For HgCdTe2 (P3m1), the biaxial strain in the (0001) plane is adjusted until the volume per atom comes to 34.37 Å³, within 0.03 Å³. The volume per atom is calculated with LDA in CP2K 2026.2. Runs are available only at 0, +0.5, +1 and +1.5 %.

Starting at +0.5 %, the calculation gives 33.98 Å³. So far the result is too low. Because stretching a crystal usually gives it more volume, the search moved to +1 %. That run gave 34.18 Å³. A straight line through the last two runs reaches the target at about +1.47 %. The nearest available setting is +1.5 %. It gives 34.38 Å³. No further runs are needed. The tolerance is met.

All runs are listed below in the order they were made.

```
strain (%),volume per atom (Å³)
0.5,33.98
1,34.18
1.5,34.38
```